**Finding the right thickness of a film with (110) faces for the density of states near the Fermi level of Ti2AlMo (Heusler)**

Our aim was to tune the thickness of a film with (110) faces until the density of states near the Fermi level of Ti2AlMo (Heusler) came within 0.03 states/eV per atom of 1.53 states/eV per atom. All runs were done in FLEUR with PBE. Before these calculations, the crystal structures had been relaxed with PBEsol. Our choice was restricted to the settings we could actually run, which were 4.4, 6.7, 8.9 and 11.1 Å.

The first run, at 8.9 Å, gives 1.02 states/eV per atom. The value is below the target, but from a single run we do not know in which direction to move. A second run at 4.4 Å gives 1.55 states/eV per atom. This meets the target of 1.53 states/eV per atom within the tolerance, which ends the search.